The aim is to find the biaxial strain in the (001) plane at which the band gap of Ag5PS4I2 (Amm2) reaches 1.44 eV, within 0.01 eV. Calculations with r2SCAN+D3(BJ) in the unnamed code answer this. Only the settings -1, 0, +1 and +2 % are accessible in the calculations.

A first calculation is made at +1 %. It yields 1.38 eV.

The result lies below the target. To find the direction, a second run follows at -1 %, giving 1.51 eV.

The last two runs suggest, by a linear estimate, a setting of about +0.1 %. The closest available one is 0 %. It gives 1.44 eV.

This result lies within the tolerance, so the search ends here.

For reference, the following table gathers the runs in their original order.

\begin{tabular}{lr}
\hline
strain (\%) & band gap (eV) \\
\hline
1 & 1.38 \\
-1 & 1.51 \\
0 & 1.44 \\
\hline
\end{tabular}